Goal: find the pressure that brings the density of AlTlAs2 (P4/mmm) to 7.949 g/cm³ within 0.030 g/cm³, using PBE+D3(BJ) calculations in VASP 6.6.1. My runs are limited to 0, 1.5, 3 and 4.5 GPa.

A first calculation at 0 GPa yields 7.360 g/cm³. Status: the value is too low. From physics, pressure raises the density. I therefore ran 1.5 GPa next, which returned 7.593 g/cm³.

The direction was right, but the step was too short. The next run is at 3 GPa, with 7.792 g/cm³. From the last two runs, a linear estimate points to about 4.2 GPa, so I chose 4.5 GPa as the nearest available setting. It gives 7.969 g/cm³. This is close enough to the target of 7.949 g/cm³, and the search ends after four runs.